We look for a crystal among 13 point defects in crystals that contain sulfur with a change in volume per atom of 1.83 %, to within 0.20 %. Each candidate is calculated separately, using r2SCAN+D3(BJ) in VASP.

For each candidate, the distance to the site's neighbours is already available from earlier calculations. The values are as follows.

| candidate | crystal structure | defect | mean distance to neighbours (Å) |
|---|---|---|---|
| PtSeS | P3m1 | 8.33% Sb | 2.633 |
| Nb2W2SeS7 | P3m1 | 4.76% Sb | 2.923 |
| ScAgP2S6 | P-31c | La-doped, cell of 40 atoms | 2.906 |
| TiSn2Se3S3 | P3m1 | 12.5% Bi | 2.739 |
| TiMoS4 | P-6m2 | Nb-doped, cell of 24 atoms | 2.433 |
| PtSnSe2S2 | P2/m | Al-doped, cell of 24 atoms | 2.522 |
| Mo4Se7S | P3m1 | W-doped, cell of 36 atoms | 2.523 |
| Pt4Te3Se3S2 | P3m1 | 16.7% Cl | 2.656 |
| In2SeS | Pm | Sb-doped, cell of 32 atoms | 2.761 |
| W2Se3S | P-6m2 | Te-doped, cell of 36 atoms | 2.698 |
| WMo3Se2S6 | Pmm2 | Bi-doped, cell of 24 atoms | 2.861 |
| TiSnTe2S2 | P3m1 | Cl-doped, cell of 24 atoms | 2.821 |
| TaSn2SeS5 | P3m1 | Br-doped, cell of 36 atoms | 2.831 |

In earlier results for point defects in crystals that contain sulfur, the change in volume per atom has mostly been larger where the distance to the site's neighbours is larger, so the distance to the site's neighbours serves as a guide for picking candidates. Our first calculation, for La-doped ScAgP2S6, gives a change in volume per atom of 2.59 %. Too high, so we choose a smaller distance to the site's neighbours. The next candidate is Cl-doped TiSnTe2S2 (2.821 Å), which gives 0.13 %. From a straight line through the last two points, the target should lie near a distance to the site's neighbours of 2.880 Å. Among the remaining candidates, Bi-doped WMo3Se2S6 (2.861 Å) is closest, and it yields 2.70 %. Fitting a straight line to the last two results places the target at a distance to the site's neighbours of about 2.847 Å. Br-doped TaSn2SeS5, at 2.831 Å, is the closest of those left, and its result is 1.81 %. Since this matches 1.83 % within the tolerance, the search ends with this crystal.